The formation energy of crystals that contain sulfur: looking for a match

Which of 8 crystals that contain sulfur has a formation energy of -0.7351 eV/atom, within 0.0200 eV/atom? The formation energy is calculated with PBE+D3(BJ) in VASP 6.6.1, one candidate at a time. Each candidate's mean nearest-neighbour distance is known from earlier work of this kind and is shown in the following table.

```
candidate,mean nearest-neighbour distance (Å)
ReMoSe2S2 (Cm),2.4274
Sb4Te4SeS (Pm),2.8978
Bi4Te3S3 (R3m),2.9531
TiMoTeS3 (P3m1),2.4668
VW3Se4S4 (P3m1),2.4349
Ti2Sn3S10 (C2/m),2.4701
ReW2MoS8 (Cm),2.3962
BiSBr (Pnma),2.7689
```

Earlier results for crystals that contain sulfur show that those with a larger mean nearest-neighbour distance mostly also have a higher formation energy, and this guides the choice among the candidates.

For VW3Se4S4, the first crystal examined, the result is -0.7683 eV/atom.

The result falls short of the target, and the search turns to a larger mean nearest-neighbour distance. The choice is Ti2Sn3S10, at 2.4701 Å, which yields -0.8457 eV/atom.

Despite its mean nearest-neighbour distance, Ti2Sn3S10 leaves the value further from the target than before. The guide is imperfect, and the search goes on from here. With the value below the target, BiSBr is chosen for its larger mean nearest-neighbour distance of 2.7689 Å. Its result is -0.7348 eV/atom.

With this value close to -0.7351 eV/atom, the search has found its crystal after three runs.